**Tuning the volume per atom of W5Mo2 (I4/mmm) by adjusting the biaxial strain in the (001) plane**

We want to find the biaxial strain in the (001) plane at which W5Mo2 (I4/mmm) has a volume per atom of 16.33 Å³, allowing a tolerance of 0.04 Å³. The calculations use PBE in VASP 6.6.1. Only the settings -1.2, 0, +1.2 and +2.4 % were available for the runs.

We begin at 0 %, which yields 16.06 Å³. Because stretching a crystal usually gives it more volume, a result that is too low tells us which side of the range to try next. We therefore choose +2.4 % and obtain 16.56 Å³. From a straight line through the latest two values, the target falls at roughly +1.3 %. Running the nearest setting, +1.2 %, gives 16.31 Å³. This is within the tolerance, and the search ends with three runs in total.